Adjustment of share of Al replaced by Ga to reach a set density for Al2AsP (Pmn2_1)

Calculations with PBEsol in the unnamed plane-wave code were used to find at which share of Al replaced by Ga the density of Al2AsP (Pmn2_1) came to 4.390 g/cm³, within 0.090 g/cm³. The runs were restricted to the following settings: 0, 25, 50, 75 and 100 %.

The run at 50 % came first and gave 3.915 g/cm³. Because the value was too low and the direction of change was not yet known, 75 % was tried next, with a result of 4.341 g/cm³. This met the tolerance, and the search stopped after two runs.